Using VASP and r2SCAN, we sought the share of Sn replaced by Si at which the volume per atom of Ge11Sn5 (Pm) comes to 21.767 Å³, with a tolerance of 0.200 Å³. No setting other than 0, 40, 60, 80 and 100 % can be run.

At 60 %, the starting value is 23.664 Å³. The value is too high. With only one point, the direction is unclear, so we try 80 %, which gives 22.727 Å³. The step helped but fell short. A run further on, at 100 %, gives 21.845 Å³. That is within tolerance, so no further run is needed. The search took three runs.